## Screening sheets that contain sulfur for a target electron affinity

The goal is a crystal with an electron affinity of 4.651 eV, within 0.050 eV, from a pool of 12 sheets that contain sulfur. Calculations with PBE+D3(BJ), run in VASP 6.6.1, check the candidates one by one. Earlier calculations supply one number per candidate, the band gap:

```
candidate,form,band gap (eV)
Zr2HfSnS8,2 layers,0.8
ZrHfSe3S,2 layers,0.4
ZrTi2SnS8,single layer,0.4
Sb4Se3S3,3 layers,0.2
HfPt2S6,2 layers,1.0
Zr2TiSe3S3,single layer,0.3
Bi2S2O,single layer,1.0
Hf4Se5S3,2 layers,0.5
AgSO3F,single layer,2.3
InS,"turned 180°, S over a hollow",1.4
NbWS4,single layer,0.0
Bi4Se5S,2 layers,0.5
```

The search is guided by earlier results for sheets that contain sulfur, in which a larger band gap usually came with a smaller electron affinity.

1. The search starts with HfPt2S6, whose electron affinity turns out to be 4.831 eV.
2. Since the result is too high, the search turns to InS, whose band gap is larger at 1.4 eV. Its result is 4.715 eV.
3. The result lies above the target. We move to a crystal with a larger band gap, AgSO3F (2.3 eV), and get 4.459 eV.

After three runs, the search stops here. The pattern in the data, together with the rule behind the search, places the wanted band gap somewhere between 1.4 eV and 2.3 eV. None of the remaining candidates lies in that interval, and the best result so far is 4.715 eV, for InS.